At what pressure does the volume per atom of H3C8NOF2 (P2_1/c) reach 9.235 Å³, within 0.090 Å³? We answer this with r2SCAN+D3(BJ)-ATM calculations in the unnamed plane-wave code. Keep the available settings in mind. They are 0, 2, 4 and 6 GPa, and nothing in between.

The first try is at 0 GPa, and it gives 10.108 Å³. With the value too high, we look to what we know: pressure lowers the volume per atom. This points to 2 GPa, which gives 9.185 Å³.

The run at 2 GPa gives 9.185 Å³, which meets the target. The search took two runs. For exactly 9.235 Å³, we would need about 1.89 GPa, by interpolation between the runs.